This page records a search among 8 crystals of two elements for a longitudinal speed of sound of 5.72 km/s, within 0.08 km/s. Each candidate is calculated in turn with r2SCAN in the unnamed code. For reference, volume per atom is listed below for all candidates, taken from calculations made earlier.

```json
[
  {"candidate": "PdRu (P-3m1)", "volume per atom (Å³)": 14.2},
  {"candidate": "MgS (zinc blende)", "volume per atom (Å³)": 22.7},
  {"candidate": "InSb (zinc blende)", "volume per atom (Å³)": 35.2},
  {"candidate": "IrRu (P-3m1)", "volume per atom (Å³)": 13.9},
  {"candidate": "PbS (rock salt)", "volume per atom (Å³)": 26.7},
  {"candidate": "BaS (rock salt)", "volume per atom (Å³)": 33.2},
  {"candidate": "TaN (rock salt)", "volume per atom (Å³)": 10.6},
  {"candidate": "PtSb (NiAs type)", "volume per atom (Å³)": 20.9}
]
```

For crystals of two elements, earlier results indicate that the longitudinal speed of sound is mostly lower when the volume per atom is larger. This trend was applied when selecting candidates.

PbS is calculated first, and its longitudinal speed of sound comes out as 3.68 km/s.

With the result below the target, TaN is calculated next, as its volume per atom of 10.6 Å³ is smaller. This yields 5.78 km/s.

This crystal is therefore the one that was sought, and the search ends after two runs.